At what pressure does the lattice parameter c of AlInO3 (P6_3/mmc) reach 11.764 Å, within 0.007 Å? Calculations with PBEsol+D3(BJ) in SIESTA answer this. The available settings are 0, 3, 6 and 9 GPa. No others can be computed.

A first calculation at 0 GPa gives 11.864 Å. Current value: too high. Because pressure usually shortens the lattice parameters, we move to 3 GPa. Result: 11.811 Å. The linear estimate from the last two runs is about 5.7 GPa. We take 6 GPa, the nearest available, and obtain 11.762 Å. This is within the tolerance. The search ends.